**Screening crystals that contain tin for a given effective hole mass**

This section looks for an effective hole mass of 0.50 mₑ, within 0.05 mₑ, among 8 crystals that contain tin. We compute the effective hole mass of each candidate separately, with mBJ in VASP. The crystal structures had been relaxed with r2SCAN+rVV10 before these calculations. Earlier calculations provide the band gap for each candidate, as listed in the table.

```
candidate  structure  band gap (eV)
Si3SnO6          R-3           1.84
SnPb2O4           P1           2.43
GeSnTeSe      Pmc2_1           0.72
CdSnO2          P4mm           1.27
SnSe            Cmcm           0.44
Sn3O4         P2_1/c           2.23
Sn5PbO8          P-1           1.46
Sn8TeO7           Cm           1.32
```

Earlier work on crystals that contain tin shows a trend. A larger band gap mostly comes with a larger effective hole mass. The next candidate is chosen with this in mind.

For Sn3O4, the first candidate, the effective hole mass is 2.12 mₑ. The result is too high. We turn to a smaller band gap and choose SnSe (0.44 eV). It yields 0.12 mₑ. A linear estimate from the last two results points to a band gap near 0.78 eV. The closest remaining candidate is GeSnTeSe (0.72 eV). Its result is 0.36 mₑ. The value falls short of the target. A larger band gap is called for. CdSnO2 has 1.27 eV and gives 0.83 mₑ. The search ended without a match. The results so far and the search rule place the wanted crystal at a band gap between 0.72 eV and 1.27 eV. No untried candidate falls in that range. The closest result was that of GeSnTeSe, at 0.36 mₑ.